**Finding the biaxial strain in the (0001) plane at which Ga2Ge2Te5 (P-3m1) reaches a target in-plane stress**

Here the biaxial strain in the (0001) plane is varied until the in-plane stress of Ga2Ge2Te5 (P-3m1) comes to 0.7 GPa, allowing 0.1 GPa either way. Each run is a rev-vdW-DF2 calculation in VASP 6.6.1. Of all the settings one might want, only -1, -0.5, +0.5 and +1 % can actually be computed.

The first run, at +0.5 %, gives 0.4 GPa. The value so far is too low. Since more stretching needs more tensile stress, the next setting to try is +1 %, which gives 0.7 GPa. That is within tolerance of the target, so the search stops here.